## The strain along [001] under uniaxial stress at which WMoTeSe3 (Cm) reaches a given band gap

The task is to find the strain along [001] under uniaxial stress at which WMoTeSe3 (Cm) has a band gap of 1.26 eV, within 0.01 eV. The runs use HSE06@PBE in GPAW 26.7.0. Structures: relaxed first with r2SCAN+rVV10, a separate method. The set of possible settings is fixed. It consists of -1, 0, +1 and +2 %.

A first calculation at -1 % yields 1.30 eV. A value that is too high at an end setting leaves one direction open. The search takes that direction. +1 % gives 1.23 eV. Draw a straight line through the last two results. It meets the target at roughly +0.1 %. Next run: 0 %, giving 1.26 eV. The target was 1.26 eV. This result is within the tolerance, so the search ends.

All runs are collected below. They appear in the order in which they were made.

```
strain (%)  band gap (eV)
-1                   1.30
1                    1.23
0                    1.26
```